**Searching films that contain oxygen for a target ionisation energy**

The ionisation energy of 11 films that contain oxygen is calculated one by one with PBEsol in GPAW 26.7.0 until one comes within 0.100 eV of 7.212 eV. Earlier calculations provide the mean nearest-neighbour distance for every candidate, as listed in the table.

```
candidate       crystal structure                     film  mean nearest-neighbour distance (Å)
ZnO(001)                rock salt                    4.3 Å                                2.107
PtGeO3(010)                    Cc                    5.9 Å                                1.869
In2O3(0001)                  R-3c                    4.8 Å                                2.028
Mg2ZnO3(10-10)              P-3m1                    7.8 Å                                1.960
HfSiO4(100)               P-42_1m                    4.5 Å                                1.701
Rh2O3(0001)                  R-3c                    6.9 Å                                1.968
LuVO4(001)                 I4_1/a                   11.0 Å                                1.806
MgO(001)                        –  10 Å, Mg at the surface                                2.102
NbVBi2O8(100)               I-4m2                    7.4 Å                                1.849
BiSbTeO2(101)                   –   8 Å, Sb at the surface                                2.302
BiVO4(001)                 I4_1/a                    8.7 Å                                1.825
```

Since earlier results for films that contain oxygen show that those with a larger mean nearest-neighbour distance mostly have a lower ionisation energy, the mean nearest-neighbour distance of each candidate offered a guide to where its ionisation energy would lie. The search starts with PtGeO3(010), which gives an ionisation energy of 5.981 eV. With the value too low, a candidate with a smaller mean nearest-neighbour distance follows. HfSiO4(100), whose mean nearest-neighbour distance is 1.701 Å, gives 8.183 eV. According to a straight line through the last two results, a mean nearest-neighbour distance of about 1.775 Å should meet the target. The closest of the remaining crystals is LuVO4(001), with 1.806 Å, which gives 7.392 eV. A straight line through the last two results puts the target at a mean nearest-neighbour distance of about 1.830 Å. Of the candidates left, BiVO4(001) comes nearest (1.825 Å), and it gives 7.147 eV. With a value of 7.147 eV, BiVO4(001) meets the target of 7.212 eV, after four runs in total.